## Setting the pressure to reach a target lattice parameter c in ZrHf (WC type)

This section finds the pressure that gives ZrHf (WC type) a lattice parameter c of 5.0979 Å, within 0.0030 Å. All runs used PBE as implemented in GPAW. Only 0, 1.5, 3 and 4.5 GPa are available as settings for the runs.

The first run, at 0 GPa, gives 5.1198 Å. The current result is too high. Because pressure usually shortens the lattice parameters, the search moved to 3 GPa, which gave 5.0795 Å.

The linear estimate is 1.6 GPa. The nearest setting we can use is 1.5 GPa. It gives 5.0991 Å. The search ends at 1.5 GPa, which gives 5.0991 Å. This took three runs.